We want to find the thickness of a hydrogen-capped film with (110) faces at which SiGe (zinc blende) has a band gap of 2.366 eV, to within 0.060 eV. The calculations use PBE0@PBE in GPAW 26.7.0. Before these calculations, the crystal structures were relaxed with a different method, PBE. Keep in mind that the runs are limited to 4, 7.9, 11.9 and 15.8 Å.

Our first calculation is at 15.8 Å, and it gives 2.174 eV. We started at the edge of the range and landed too low. From here the search can only go one way, so we try 11.9 Å. This gives 2.333 eV. This is within the tolerance, and no further runs are needed.